## Search over biaxial strain in the (0001) plane for a target in-plane stress in Al2Cu (P-3m1)

Using PBEsol in VASP 6.6.1, the biaxial strain in the (0001) plane is varied until the in-plane stress of Al2Cu (P-3m1) lies within 0.50 GPa of −3.03 GPa. The available settings were limited to -2, -1, +1 and +2 %.

The search begins at +2 %, with a result of 3.65 GPa. It is known that more stretching needs more tensile stress. With the current value too high, this points to +1 %, and the result there is 1.93 GPa. A straight line through the last two runs reaches the target at about −1.9 %. The nearest available setting is −2 %, which gives −4.54 GPa. Drawing a straight line through the last two results puts the target at about −1.3 %. Of the available settings, −1 % is nearest, and it gives −2.11 GPa. Since the target of −3.03 GPa falls between the results for −2 % and −1 %, and no setting lies between these two, no run can meet the tolerance. Setting −1 % gives the closest value, −2.11 GPa. Interpolating linearly, the target would be reached at about −1.4 %.

The table that follows gives every run in the sequence in which it was carried out.

| strain (%) | in-plane stress (GPa) |
|---|---|
| 2 | 3.65 |
| 1 | 1.93 |
| −2 | −4.54 |
| −1 | −2.11 |